This search asks which of 10 crystals of two elements reaches a maximum zone-centre phonon frequency without LO shift of 219 cm⁻¹, within 20 cm⁻¹. We use PBEsol in SIESTA and calculate one candidate at a time. The following table gives, for each candidate, the volume per atom found in earlier calculations.

| candidate | volume per atom (Å³) |
|---|---|
| LuIn3 (Cu3Au type) | 23.202 |
| LiIn (Fd-3m) | 19.829 |
| Cu2O (Pn-3m) | 12.685 |
| FeRh (CsCl type) | 13.117 |
| ZrH2 (fluorite) | 9.022 |
| MgAl2 (CdI2 type) | 18.119 |
| LaGa3 (Cu3Au type) | 21.335 |
| YGa3 (Cu3Au type) | 18.835 |
| AuSb2 (fluorite) | 26.488 |
| TiGe (P6_3/mmc) | 21.162 |

For crystals of two elements, earlier results show that the volume per atom and the maximum zone-centre phonon frequency without LO shift mostly move in opposite directions, so that a larger volume per atom goes with a lower maximum zone-centre phonon frequency without LO shift. We used this trend to pick the next candidate.

We start with AuSb2. Its maximum zone-centre phonon frequency without LO shift is 111 cm⁻¹.

This is too low, so we next take a crystal with a smaller volume per atom: LuIn3, whose volume per atom is 23.202 Å³. It gives 144 cm⁻¹.

Since we are below the target, we look for a smaller volume per atom. For LaGa3 it is 21.335 Å³, and the result is 177 cm⁻¹.

A linear estimate from the last two results points to a volume per atom of roughly 18.959 Å³. Among the crystals not yet calculated, YGa3 is nearest at 18.835 Å³, and we obtain 207 cm⁻¹.

This is the crystal we were looking for, so the search ends here after four runs.